At which biaxial strain in the (001) plane does the volume per atom of TaCuS3 (Pnma) reach 18.62 Å³, within 0.04 Å³? Calculations with PBEsol in VASP answer this. Runs are possible only at -2, -1, 0, +1 and +2 %.

The first run, at +1 %, gives 19.25 Å³. So far the value is too high. It is known that stretching a crystal usually gives it more volume. This points to −1 % as the next setting. The result is 18.81 Å³. A straight line through the last two runs reaches the target near −1.9 %. The nearest available setting is −2 %, which gives 18.60 Å³. This is within the tolerance of the target. The search ends with three runs in total.